Suppose we need a density of 6.5 g/cm³, within 0.2 g/cm³, and have 14 crystals of space group P2_1/c to choose from. Using MACE-MPA-0 in MACE 0.3.16, we calculate the density of one candidate after another.

We already have the mean atomic mass for all of them, as listed below.

```
candidate	mean atomic mass (u)
Hg3Cl2O2	100.67
TaRuO4	57.67
CaBHO3	16.65
TaFeO4	50.13
RuSbS	84.96
HfTiO4	48.39
TiSiO4	23.32
LaAgTeS	101.61
FeAsSe	69.91
Ba2TaBiO6	76.06
Ca2Bi2O5	64.23
Ge2O3	38.65
CaLa2TiO6	46.18
Sn2O3	57.08
```

We can use a trend from earlier results: in crystals of space group P2_1/c, a higher mean atomic mass usually comes with a higher density. We start with TiSiO4. Its density comes out as 4.2 g/cm³. That is too low, so the next crystal should have a higher mean atomic mass: TaRuO4, with 57.67 u. It gives 9.1 g/cm³. From the last two results, a linear estimate gives a mean atomic mass of about 39.44 u. We take Ge2O3, the nearest remaining crystal at 38.65 u, and get 5.5 g/cm³. The last two results give a linear estimate of about 43.93 u for the mean atomic mass. Of the remaining crystals, CaLa2TiO6, at 46.18 u, is nearest, and it gives 5.6 g/cm³. Too low. We pick a crystal with a higher mean atomic mass, Sn2O3 (57.08 u), and get 6.5 g/cm³. That is close enough to the target of 6.5 g/cm³, so this crystal is the answer.